The question is at which pressure the density of CdTe (wurtzite) reaches 5.92 g/cm³, within 0.01 g/cm³. I answer it with WC calculations in SIESTA. I can run the calculations at 0, 0.5, 1 and 1.5 GPa and at no other settings.

The first run, at 0 GPa, gives 5.79 g/cm³. So far the value comes out too low. I choose 0.5 GPa next because pressure raises the density, and it gives 5.85 g/cm³. A straight line through the last two runs reaches the target at about 1.08 GPa. The nearest setting available is 1 GPa, and it gives 5.92 g/cm³. That result is close enough to 5.92 g/cm³, and the search ends after three runs.